# Matching a required effective hole mass within crystals that contain sodium

I ask which of 11 crystals that contain sodium has an effective hole mass of 1.612 mₑ, within 0.070 mₑ, and calculate the effective hole mass for one candidate at a time with r2SCAN+rVV10 in VASP.

The following table collects the minimum direct gaps of the candidates, taken from earlier calculations.

| candidate | structure | minimum direct gap (eV) |
|---|---|---|
| NaYSn2O6 | P4/mmm | 3.325 |
| Na2TaNbO6 | C2 | 4.396 |
| NaTlO2 | R-3m | 1.155 |
| NaTlS2 | R-3m | 1.205 |
| Na2NbSbO6 | R-3 | 3.369 |
| NaLiTa2O6 | Amm2 | 3.379 |
| NaCuI2 | R-3m | 1.970 |
| NaCNO | R3m | 5.123 |
| Na2AlGaS4 | I-4 | 3.776 |
| NaReO4 | I4_1/amd | 4.193 |
| NaScSn2O6 | P4/mmm | 2.864 |

Earlier results for crystals that contain sodium show that those with a larger minimum direct gap mostly have a larger effective hole mass, and I use this to guide the choice.

Beginning with NaCNO, I get 2.204 mₑ. That is too high, so I turn to a crystal with a smaller minimum direct gap: NaReO4, whose minimum direct gap is 4.193 eV. It gives 2.425 mₑ. With NaReO4 the value moved the wrong way, which shows that minimum direct gap is not the only factor. I carry on. Since the result lies above the target, I choose a candidate with a smaller minimum direct gap. It is NaScSn2O6 (2.864 eV), and the result is 1.527 mₑ. From the last two results, a straight line points to a minimum direct gap of about 2.990 eV. I take NaYSn2O6, whose minimum direct gap of 3.325 eV is the closest remaining, and get 1.625 mₑ. With 1.625 mₑ, NaYSn2O6 meets the target of 1.612 mₑ. The search took four runs.